Searching crystals that contain arsenic for a wanted volume per atom

To find a volume per atom of 22.89 Å³ within 0.30 Å³ among 9 crystals that contain arsenic, we calculated the candidates one at a time with PBEsol+SOC in the unnamed plane-wave code.

For each candidate, the mean atomic mass is already available:

| candidate | mean atomic mass (u) |
|---|---|
| GaInAs2 (P3m1) | 84 |
| Sc2In2As3N (I4/mmm) | 70 |
| GaInAs2 (P-4m2) | 84 |
| BaPdAs (P-6m2) | 106 |
| TlAs (CsCl type) | 140 |
| Mg3As2 (P-3m1) | 45 |
| Sc2Ga2As3N (I4/mmm) | 59 |
| Sc2Al2As3N (I4/mmm) | 48 |
| Ni2SbAs (P-6m2) | 79 |

The choice is guided by earlier results for crystals that contain arsenic, where the volume per atom is mostly larger when the mean atomic mass is higher.

The first candidate is Ni2SbAs, with a volume per atom of 15.39 Å³.

Too low. We move to a higher mean atomic mass and try TlAs (140 u), which gives 23.07 Å³.

This is the crystal the search was after, found after two runs.